Searching crystals that contain iron for a given longitudinal speed of sound

This part of the data set asks which of 10 crystals that contain iron has a longitudinal speed of sound of 4.81 km/s, within 0.05 km/s. The longitudinal speed of sound is calculated for one candidate at a time with SevenNet-l3i5 in SevenNet 0.13.0.

The table below lists the mean nearest-neighbour distance of each candidate, taken from earlier calculations.

```
candidate   structure  mean nearest-neighbour distance (Å)
FeCoNi2          R-3m                                2.459
FeNiPdPt         Pmmm                                2.658
FeNiRu2Si8        R3m                                2.350
MnFeNiPd         Pmmm                                2.600
Fe2Ni5           C2/m                                2.470
FeNi2Pt          R-3m                                2.486
Fe7Cu           Fm-3m                                2.565
Fe2CoNi        I4/mmm                                2.448
MnFeCo2P2      Pmn2_1                                2.219
MnFeNi3Pt3       P4mm                                2.547
```

Among crystals that contain iron, earlier results suggest that the longitudinal speed of sound mostly falls as the mean nearest-neighbour distance rises. The search uses this to choose the next candidate.

The search begins with FeCoNi2, which gives 5.26 km/s.

The last result is too high, so a crystal with a larger mean nearest-neighbour distance is next: Fe7Cu, whose mean nearest-neighbour distance is 2.565 Å. It gives 4.35 km/s.

By a linear estimate from the last two results, the target corresponds to a mean nearest-neighbour distance near 2.511 Å. The closest remaining candidate is FeNi2Pt (2.486 Å), which yields 4.82 km/s.

The search stops here, since this crystal is the one that was looked for.